The question here is which of 8 crystals of space group P6/mmm has an elastic constant C44 of 34.5 GPa, within 2.0 GPa. The elastic constant C44 is calculated for one candidate at a time with PBE in the unnamed code. Listed in the following table is the formation energy of each candidate, as obtained in earlier calculations.

```
candidate  formation energy (eV/atom)
LaAg3Si2                        −0.13
CdCo6Ge6                        −0.11
WO3                             −2.13
MoO3                            −1.85
LiZnC12                         −0.05
LiCdC12                         −0.08
LiHgC12                         −0.12
LiMgC12                          0.01
```

Within crystals of space group P6/mmm, earlier results show that the elastic constant C44 is mostly lower where the formation energy is higher. This tendency guides the selection.

With LiHgC12 as the first candidate, the result is 0.1 GPa.

Since the value is too low, a crystal with a lower formation energy is chosen next. This is MoO3, with −1.85 eV/atom, and it gives 54.1 GPa.

Since the value is too high, a crystal with a higher formation energy is chosen next. This is LaAg3Si2, with −0.13 eV/atom, and it gives 33.5 GPa.

With this result inside the tolerance, the search among crystals ends after three runs.